Which pressure gives FeCl3 (ReO3 type) a change in volume per atom of -3.71 %, to within 0.40 %? We find out by calculating with PBEsol in GPAW 26.7.0. Here the calculations cover 2, 4, 6 and 8 GPa and no other settings.

Running first at 4 GPa, we get -6.50 %. That lands below the target. To see which way to go, we run a second time at 6 GPa and get -9.03 %. If we draw a straight line through the last two points, it reaches the target near 1.8 GPa. We run the closest available setting, 2 GPa, and get -3.55 %. Close enough: the result sits within the tolerance, so the search ends here.